A target ionisation energy among films that contain silicon

One at a time, 11 films that contain silicon are calculated with PBE0@PBE in GPAW until one shows an ionisation energy of 7.25 eV, within 0.20 eV. The crystal structures had been relaxed with PBEsol before these calculations. For each candidate, earlier calculations give the band gap shown in the table.

```json
[
  {"candidate": "Si3F(111)", "crystal structure": "–", "film": "9 Å, H-capped, F at the surface", "band gap (eV)": 2.145},
  {"candidate": "SiGeO4(100)", "crystal structure": "Pmn2_1", "film": "5.6 Å", "band gap (eV)": 5.525},
  {"candidate": "SiC(110)", "crystal structure": "zinc blende", "film": "4.6 Å, H-capped", "band gap (eV)": 4.380},
  {"candidate": "Si3N4(0001)", "crystal structure": "P6_3/m", "film": "7.3 Å", "band gap (eV)": 4.084},
  {"candidate": "Si2Ge(001)", "crystal structure": "C2/m", "film": "10.0 Å, H-capped", "band gap (eV)": 2.582},
  {"candidate": "Si5Ge(010)", "crystal structure": "Imm2", "film": "11.6 Å, H-capped", "band gap (eV)": 2.187},
  {"candidate": "Hf3SiO8(010)", "crystal structure": "Cmmm", "film": "9.9 Å", "band gap (eV)": 4.776},
  {"candidate": "Si3Ge(11-20)", "crystal structure": "R3m", "film": "7.8 Å, H-capped", "band gap (eV)": 2.474},
  {"candidate": "SnSiO4(110)", "crystal structure": "C222_1", "film": "15.3 Å", "band gap (eV)": 5.103},
  {"candidate": "Y2Si2O7(110)", "crystal structure": "C2/m", "film": "16.1 Å", "band gap (eV)": 6.742},
  {"candidate": "SiGe(110)", "crystal structure": "zinc blende", "film": "15.7 Å, H-capped", "band gap (eV)": 2.062}
]
```

Among films that contain silicon, a larger band gap has mostly gone with a higher ionisation energy in earlier results, and this guides the search.

Calculated first, SnSiO4(110) gives 10.06 eV.

With the result above the target, Si2Ge(001) is chosen for its smaller band gap of 2.582 eV. It gives 5.63 eV.

Next, because the value is too low, comes Si3N4(0001), whose band gap of 4.084 eV is larger. Its result is 7.07 eV.

The crystal thus meets the target within the tolerance, and the search ended.